Calculations with the unnamed plane-wave code at the r2SCAN+rVV10+SOC level were carried out candidate by candidate to find which of 10 crystals that contain fluorine has a density of 3.62 g/cm³ within 0.10 g/cm³.

Each candidate's mean atomic mass, known in advance, is listed below.

| candidate | mean atomic mass (u) |
|---|---|
| CaSnF6 (Fm-3m) | 34.1 |
| CaCdPF (P4/nmm) | 50.6 |
| CaTiF6 (Fm-3m) | 25.2 |
| TlAsF6 (R-3) | 49.2 |
| CsAsF6 (R-3) | 40.2 |
| CdPbPF (P4/nmm) | 92.4 |
| CaHfF6 (Fm-3m) | 41.6 |
| CaZrF6 (Fm-3m) | 30.7 |
| CaSiF6 (Fm-3m) | 22.8 |
| RbAsF6 (R-3) | 34.3 |

Since earlier results for crystals that contain fluorine show that a higher mean atomic mass mostly goes with a higher density, the candidates are chosen with this in mind. The first candidate is CaZrF6, with a calculated density of 2.64 g/cm³. As the result is too low, CaHfF6 was taken next because of its higher mean atomic mass, 41.6 u, and it gives 3.62 g/cm³. The search therefore ends with this crystal, which is the one that was sought.